The aim is to find the pressure at which the density of TaVSe5 (I4mm) reaches 4.37 g/cm³, within 0.06 g/cm³. Calculations with PBEsol in the unnamed plane-wave code answer this. Only the settings 0, 1.5, 3, 4.5 and 6 GPa were available for the runs.

The starting point is 0 GPa. It gives 4.12 g/cm³.

The result so far is too low. It is known that pressure raises the density. The next run therefore uses 3 GPa. It gives 4.41 g/cm³.

The result is within the tolerance. No further runs are needed.

By interpolation, the setting for exactly 4.37 g/cm³ is about 2.59 GPa.